**Determination of the shear strain between [1-100] and [0001] at which CoNi2 (CdI2 type) attains a specified mean nearest-neighbour distance**

The mean nearest-neighbour distance of CoNi2 (CdI2 type) is to be brought to 2.4487 Å, within 0.0020 Å, by adjusting the shear strain between [1-100] and [0001]. Each run is a PET-OMat-S calculation in UPET. The available runs are limited to the settings 0, +2.25, +4.5 and +6.75 %.

Starting at 0 %, one obtains 2.4704 Å. At the extreme setting used first, the value was too high. This leaves only the settings on one side to be tried. The run at +2.25 % gives 2.4589 Å. A linear estimate from the last two results places the target near +4.2 %. The closest setting that can be used is +4.5 %, which yields 2.4476 Å. The result meets the target within the tolerance, and the search stops here, after three runs.